The aim here is a band gap of 2.977 eV for TiO2 (Pnma), accurate to 0.006 eV, and the setting to vary is the biaxial strain in the (010) plane. All runs use PBEsol in VASP. It is worth stating the constraint explicitly: the only settings available for runs are 0, +1.5, +3 and +4.5 %.

The first run, at +3 %, gives 3.011 eV.

The result lies above the target, and one run alone does not tell us the direction. At +4.5 % we get 2.979 eV.

This result is within the tolerance, so the search is finished.